### Tuning the net spin moment per atom of Ni2AgAu (C2/m) through the thickness of a film with (010) faces

For Ni2AgAu (C2/m), I determine with PBE calculations in the unnamed code the thickness of a film with (010) faces at which the net spin moment per atom comes to 0.295 μB within 0.005 μB. Calculations were feasible at 4.2, 5.5, 6.9 and 8.3 Å and at no other setting.

I start at 4.2 Å and obtain 0.335 μB. My first result, obtained at one limit of the settings, exceeded the target. With only one direction left to explore, I ran 5.5 Å next and obtained 0.298 μB. This matches the target of 0.295 μB within the tolerance, so I stopped the search after two runs.